## Tuning the density of MgHgO2 (R-3m) by strain along [0001] under uniaxial stress

Calculations with vdW-DF-C09, run in SIESTA, were set up to find the strain along [0001] under uniaxial stress at which the density of MgHgO2 (R-3m) reached 7.983 g/cm³, give or take 0.006 g/cm³. Only a fixed set of settings was available for the simulations: -1.2, 0, +1.2 and +2.4 %.

At +2.4 %, the starting point, the result was 7.856 g/cm³. The value so far was too low. Since stretching a crystal usually lowers its density, the next run used +1.2 %, which gave 7.902 g/cm³.

The last two runs, joined by a straight line, pointed to roughly −0.9 %. At −1.2 %, the closest setting on offer, the result was 7.980 g/cm³. The value was within the tolerance of the target, which ended the search after three runs.